### Tuning Al3In5AsP7 (Cm) to a set volume per atom through the biaxial strain in the (001) plane

Question: at which biaxial strain in the (001) plane does the volume per atom of Al3In5AsP7 (Cm) reach 23.00 Å³, within 0.06 Å³? Calculations with PBEsol in GPAW 26.7.0 answer it. Runs are available only at -3, -1.5, 0, +1.5 and +3 %.

At 0 %, the first run gives 23.66 Å³.

The value so far is too high. Since stretching a crystal usually gives it more volume, the next setting is -3 %. It gives 22.98 Å³.

That is close enough to 23.00 Å³. Search done after two runs.